Biaxial strain in the (0001) plane and the mean nearest-neighbour distance of SrLi2HfGe2 (P-62m)

Calculations with PBE in GPAW were run to find the biaxial strain in the (0001) plane that brings the mean nearest-neighbour distance of SrLi2HfGe2 (P-62m) to 2.7703 Å, within 0.0006 Å. Only the following settings are available for the runs: -0.5, 0, +0.5 and +1 %.

Starting at 0 %, the calculation yields 2.7665 Å.

It is known that stretching a crystal usually moves its atoms apart. As the current value is too low, the next setting is +0.5 %, and it gives 2.7699 Å.

The target of 2.7703 Å is met within the tolerance, and no further runs are needed.